Which strain along [111] under uniaxial stress brings the mean nearest-neighbour distance of SrTiO3 (cubic perovskite) to 2.103 Å, within 0.001 Å, can be answered with PBEsol calculations in GPAW, and that is what was done here. The choice is restricted to -4.5, -3, -1.5 and 0 %, since those are the only settings at which runs can be made.

At -3 %, the first result is 2.095 Å. The value so far is too low, and since stretching a crystal usually moves its atoms apart, the next setting to try is 0 %, which gives 2.112 Å.

A straight line through the last two runs reaches the target at about -1.6 %. The nearest available setting is -1.5 %, which gives 2.103 Å. The result is within the tolerance, which ends the search after three runs.